The goal is a lattice parameter c of 13.516 Å for Li2TaNbO6 (R3), within 0.040 Å. We vary the pressure and calculate with PET-MAD-S 1.6 in UPET. Calculations are available only at 0, 3, 6, 9 and 12 GPa.

A first run at 0 GPa yields 14.159 Å.

Because pressure usually shortens the lattice parameters, a result that is too high points to 3 GPa. That setting gives 13.906 Å.

A straight line through the last two points meets the target near 7.6 GPa. We take 9 GPa, the nearest setting, which gives 13.529 Å.

The target is reached at 9 GPa, with 13.529 Å. In total, we made three runs.